The task is to find a crystal with a density of 5.1 g/cm³, within 0.1 g/cm³, among 10 crystals that contain phosphorus. Calculations run one by one with PBE in SIESTA 5.4.2. The table lists the mean atomic mass of all candidates, known beforehand.

```
candidate          mean atomic mass (u)
In6Sb3As2P (Cm)                     103
Au4GePbP4 (Amm2)                    119
Al3AsPN (P3m1)                       33
NbPS4 (I-4)                          42
NbP (P6_3/mmc)                       62
La4P3S (Pm-3m)                       85
Sr3P4 (Fdd2)                         55
LiMnPO4 (I-4)                        22
Ga2In2Sb3P (Pmm2)                    96
Li3PS4 (I-42m)                       23
```

The search relies on earlier results for crystals that contain phosphorus. In these, the density is mostly higher where the mean atomic mass is higher.

Starting candidate: LiMnPO4, with 2.9 g/cm³. Too low. So the next pick has a higher mean atomic mass. Sr3P4, with 55 u, gives 3.5 g/cm³. The value is too low, so the search moves to a higher mean atomic mass. La4P3S has 85 u, and its result is 5.2 g/cm³. This is the crystal that was looked for. The search ends here.